At which biaxial strain in the (001) plane does the volume per atom of FeCoNiPt (Pmmm) reach 12.77 Å³, within 0.03 Å³? We answer this with PBE calculations in GPAW. We can run calculations at -2, -1, 0, +1 and +2 %, and at no other settings.

We start at 0 %, which gives 12.50 Å³.

It is well established that stretching a crystal usually gives it more volume. With the current value too low, the sensible next choice is +1 %, and it yields 12.63 Å³.

A linear estimate through the two most recent results points to about +2.1 %. At +2 %, the nearest setting available, we get 12.76 Å³.

That is within the tolerance, so the search stops here.